Finding the biaxial strain in the (001) plane at which SnSeS (Cm) reaches a target mean nearest-neighbour distance

The aim is the biaxial strain in the (001) plane that brings the mean nearest-neighbour distance of SnSeS (Cm) to 2.6304 Å, within 0.0004 Å. Calculations with PBE+D3(BJ) in VASP 6.6.1 answer this. Runs exist for -2, -1, 0, +1 and +2 % and for no other setting.

At 0 %, the first run yields 2.6280 Å. The value so far is too low. Since stretching a crystal usually moves its atoms apart, the next setting is +1 %, which gives 2.6297 Å. The last step went the right way but not far enough, so the next run is at +2 %, further on. It gives 2.6306 Å. The result matches the target of 2.6304 Å within tolerance, and no further runs are needed. An interpolation between the runs puts exactly 2.6304 Å at about +1.78 %.

For reference, the complete sequence of runs is tabulated below.

| strain (%) | mean nearest-neighbour distance (Å) |
|---|---|
| 0 | 2.6280 |
| 1 | 2.6297 |
| 2 | 2.6306 |